## A search through crystals that contain iodine for a wanted volume per atom

The question in this part is which of 14 crystals that contain iodine has a volume per atom of 24.3 Å³, within 1.0 Å³, where the volume per atom is calculated for one candidate at a time with PBE in GPAW. The table below lists the known mean atomic mass of all the candidates.

| candidate | structure | mean atomic mass (u) |
|---|---|---|
| AgI | CsCl type | 117.39 |
| Cs4SnPI3 | P-6m2 | 118.00 |
| NiHI | P6_3/mmc | 62.20 |
| CsPbI3 | I4/mcm | 144.16 |
| Ag3I2Br | P-3m1 | 109.55 |
| Ca4SeCI2 | C2/m | 63.14 |
| Rb2CdSnI6 | P4/m | 116.35 |
| RbPbIBr2 | P4/mmm | 115.88 |
| FeI3O9 | P6_3 | 44.66 |
| K2Au2I3Br3 | Fmm2 | 109.25 |
| LiI | wurtzite | 66.92 |
| K2InAuI6 | P4/mmm | 115.14 |
| Cs3Sb2I9 | P-3m1 | 127.45 |
| CuAu2TeS3I | Cm | 101.02 |

Among crystals that contain iodine, previous results suggest that when the mean atomic mass is higher, the volume per atom is mostly larger too, so this relation was used to select candidates.

The first calculation was done for CsPbI3, and the result is 50.7 Å³. The result is too high, which points to a lower mean atomic mass. The next candidate is therefore LiI, with a mean atomic mass of 66.92 u, and it gives 33.6 Å³. This is too high, so the next candidate should have a lower mean atomic mass: NiHI, with a mean atomic mass of 62.20 u, which gives 18.2 Å³. The result is too low, which points to a higher mean atomic mass. The next candidate is therefore Ca4SeCI2, with a mean atomic mass of 63.14 u, and it gives 28.0 Å³. After four runs, the search ends without a match. Judging from the results so far and the rule that guided the search, the crystal we are looking for should have a mean atomic mass between 62.20 u and 63.14 u, yet none of the candidates still untried falls in that range. The closest result came from Ca4SeCI2, with 28.0 Å³.